Goal: a band gap of 2.6 eV, within 0.1 eV. Candidates: 9 crystals that contain selenium. Method: r2SCAN in GPAW, one candidate per run. Geometry: relaxed with PBEsol before the calculations shown here. For every candidate, we already know the mean atomic mass:

```json
[
  {"candidate": "Mg6SeS5 (P3m1)", "mean atomic mass (u)": 32},
  {"candidate": "Zn4TeSeS2 (P3m1)", "mean atomic mass (u)": 67},
  {"candidate": "Ga2Se3 (R-3c)", "mean atomic mass (u)": 75},
  {"candidate": "Na2Se (antifluorite)", "mean atomic mass (u)": 42},
  {"candidate": "Rh3Se8 (R-3)", "mean atomic mass (u)": 85},
  {"candidate": "Ti2SeN2 (Cmc2_1)", "mean atomic mass (u)": 41},
  {"candidate": "GePb2Se3 (P-3m1)", "mean atomic mass (u)": 121},
  {"candidate": "BPSe4 (I-4)", "mean atomic mass (u)": 60},
  {"candidate": "NaBiTeSe (R3m)", "mean atomic mass (u)": 110}
]
```

In crystals that contain selenium, mean atomic mass and band gap mostly move in opposite directions: a higher mean atomic mass goes with a smaller band gap. Earlier results show this, and we use it here.

We start with Zn4TeSeS2. The result is 0.8 eV.

This is too low. So the next crystal should have a lower mean atomic mass. We take Mg6SeS5, with mean atomic mass 32 u. It gives 3.5 eV.

A straight line through the last two results reaches the target at a mean atomic mass near 44 u. The closest candidate still left is Na2Se (42 u), which gives 2.7 eV.

The result is within the tolerance of the target. We have found the crystal.